## Which biaxial strain in the (111) plane gives Li3Sb (Fm-3m) the wanted density

The target is a density of 3.449 g/cm³ for Li3Sb (Fm-3m), within 0.020 g/cm³, and the setting to find is the biaxial strain in the (111) plane. The runs used PBE in VASP. We can only run the calculations at -2.4, -1.2, 0, +1.2 and +2.4 %.

The first setting is 0 %. The result is 3.369 g/cm³. The value so far is too low. Since stretching a crystal usually lowers its density, the next run was -1.2 %, which gave 3.450 g/cm³.

That is within the tolerance of the target, so the search ends here. Interpolated between the runs, the value 3.449 g/cm³ falls at about -1.19 %.